Goal: a volume per atom of 24.133 Å³ (tolerance 0.100 Å³) for MgTe (NiAs type), by adjusting the share of Mg replaced by Zn. Method: r2SCAN in the unnamed plane-wave code. In this setup, runs are possible only at 0, 16.7, 50, 83.3 and 100 %.

I began with a run at 100 %, which gave 23.713 Å³. I started at the end of the available range and got a value that was too low. That leaves only the settings on one side, and I continued with 50 %, which gave 25.097 Å³.

From a straight line through the last two runs I expected the target near 85 %. The run at 83.3 %, the nearest setting, gave 24.194 Å³. The result lies within the tolerance of the target, so no further runs are needed.